We want to know the pressure for which the lattice parameter a of ScAl2InO6 (P-3m1) comes to 3.2099 Å within 0.0020 Å. Calculations with PBEsol, carried out in VASP 6.6.1, will tell us. Only 0, 3, 6 and 9 GPa are available as settings for the runs, and any answer must be chosen from among them.

Our first run is at 0 GPa, and it comes out at 3.2405 Å. Since the value is too high and pressure usually shortens the lattice parameters, there is no need to test settings on the other side. The next run, at 3 GPa, produces 3.2250 Å. A linear estimate from the last two runs puts the target at roughly 5.9 GPa. The nearest setting available is 6 GPa, which gives 3.2105 Å. This result is within the tolerance, which completes the search.